Searching among films with (10-10) faces for a target surface energy

Which of these 10 films with (10-10) faces has a surface energy of 0.89 J/m², give or take 0.06 J/m²? We work through them one by one with PBEsol runs in SIESTA 5.4.2.

The table below gives the mean nearest-neighbour distance of each candidate, taken from earlier calculations.

```
candidate          crystal structure    film  mean nearest-neighbour distance (Å)
Pd(10-10)                        hcp   9.4 Å                                2.681
LiAg3(10-10)                P6_3/mmc   9.8 Å                                2.772
Rb2LiRhCl6(10-10)              P-3m1  17.9 Å                                2.560
AlP(10-10)                  wurtzite  13.5 Å                                2.348
AlCo2Si2(10-10)                P-3m1  10.2 Å                                2.269
LaCl3(10-10)                  P6_3/m  13.2 Å                                2.904
ZrN(10-10)                 NiAs type   5.5 Å                                2.194
KMgSb(10-10)                  P6_3mc   8.3 Å                                2.965
ZnO(10-10)                  wurtzite  11.2 Å                                1.922
CoCuSn2(10-10)                 P-3m1   3.4 Å                                2.520
```

Earlier results for films with (10-10) faces show that those with a larger mean nearest-neighbour distance mostly have a lower surface energy, which helps pick the next candidate. Run 1 is ZrN(10-10), and the surface energy comes out as 1.78 J/m². Too high, so we chose Rb2LiRhCl6(10-10), with a larger mean nearest-neighbour distance of 2.560 Å. It gives 0.17 J/m². A straight line through the last two results puts the target at a mean nearest-neighbour distance of about 2.396 Å. Of those left, AlP(10-10) (2.348 Å) is closest, and it gives 0.90 J/m². That matches 0.89 J/m² within the tolerance, so this is our crystal.